ZrS2 (CdI2 type): which uniaxial strain along z gives a pressure of 0.13 GPa, to within 0.05 GPa? Calculations with PBE+D3(BJ) in the unnamed plane-wave code should answer this. The available settings are -2.5, -2, -1.5, -1, -0.5, +2 and +2.5 %. No runs are possible between or beyond them.

At +2.5 % the result is -0.41 GPa.

-0.5 % next, because the value is too low and stretching a crystal lowers the pressure in it. Result: 0.11 GPa. Inside the tolerance, so search finished. Total: two runs.